At which strain along [010] under uniaxial stress does the volume per atom of TiWBi2O8 (C2) come to 13.20 Å³, within 0.02 Å³? This is determined by calculations with PBE in VASP. Runs can only be made at the following settings: -1.2, 0, +1.2 and +2.4 %.

The first run, at 0 %, gives 13.30 Å³. The result so far is too high, and stretching a crystal usually gives it more volume. On that basis the search continues with -1.2 %, which returns 13.19 Å³. That meets the target of 13.20 Å³ within the set tolerance, so no further runs are needed.